**The volume per atom of Hf2TiS6 (C2/m) as a function of biaxial strain in the (001) plane**

Using PBE+D3(BJ) in VASP, we looked for the biaxial strain in the (001) plane at which the volume per atom of Hf2TiS6 (C2/m) comes to 20.53 Å³, allowing a deviation of 0.07 Å³. The available runs are restricted to -2, -1, 0, +1 and +2 %, and intermediate settings were not computed.

Starting at +2 %, we obtain 21.04 Å³. So far the result is too high. Because stretching a crystal usually gives it more volume, the search continued with +1 % and obtained 20.72 Å³. A linear estimate from the last two runs points to about +0.4 %. We used 0 %, as near to this as possible, and found 20.39 Å³. Since the target of 20.53 Å³ lies between the results for 0 % and +1 %, which are neighbours among the available settings, and neither is within the tolerance, the search finds no suitable setting. The best is 0 % with 20.39 Å³. A straight line through both results meets the target near +0.4 %.